Suppose we want a crystal with an elastic constant C11 of 84 GPa, give or take 8 GPa, among 11 crystals of space group P4/mmm that contain oxygen. We calculate the elastic constant C11 of the candidates one by one with SevenNet-l3i5, using SevenNet. We begin with what earlier calculations tell us: the formation energy of every candidate, shown in the table below.

| candidate | formation energy (eV/atom) |
|---|---|
| Sr2ZrSnO6 | −2.692 |
| NaInO | −0.894 |
| Ca6GeSnO2 | −1.598 |
| Mg2ZrSnO6 | −1.953 |
| Ca2ZrSnO6 | −2.580 |
| Gd2TiAlO6 | −3.105 |
| Ca2ZrTiO6 | −3.050 |
| La2MgSiO6 | −3.014 |
| Ba2ScSbO6 | −2.588 |
| La2ScAlO6 | −3.305 |
| ZrHfPb2O6 | −2.463 |

Earlier results for crystals of space group P4/mmm that contain oxygen show that those with a higher formation energy mostly have a lower elastic constant C11. We used this to guide our choice of candidates.

We begin the search with La2ScAlO6 and obtain an elastic constant C11 of 305 GPa.

That is too high. The next candidate should have a higher formation energy, so we choose NaInO, with −0.894 eV/atom, and obtain 87 GPa.

This crystal is therefore the one we set out to find, with 84 GPa as the target, and no further candidates needed checking.